At which biaxial strain in the (0001) plane does MoSe2 (P6_3/mmc) attain a strain normal to the plane of -0.873 % within 0.080 %? I address this question with MACE-MPA-0+D3(BJ) in MACE. I could only run calculations at -1.5, -0.75, +0.75 and +1.5 %, so the answer is restricted to these settings.

At -0.75 %, the first calculation yields 0.425 %.

At this point my result was too high. It is known that a crystal that is stretched in a plane usually gets thinner across it, so the next setting I chose was +1.5 %, and it yielded -0.828 %.

This matches the target of -0.873 % within the tolerance, so I stopped the search after two runs.